At which biaxial strain in the (0001) plane does the mean nearest-neighbour distance of ZrSnSe3S (P3m1) come to 2.680 Å, within 0.002 Å? Calculations with r2SCAN+D3(BJ) in VASP give the answer. Results can be looked up for the settings -2.4, -1.2, 0, +1.2 and +2.4 %, but not for any intermediate setting.

The first run, at 0 %, gives 2.656 Å. Given that the value is too low and that stretching a crystal usually moves its atoms apart, the appropriate next setting is +2.4 %. It yields 2.679 Å. With this result the target of 2.680 Å is met, and the search ends.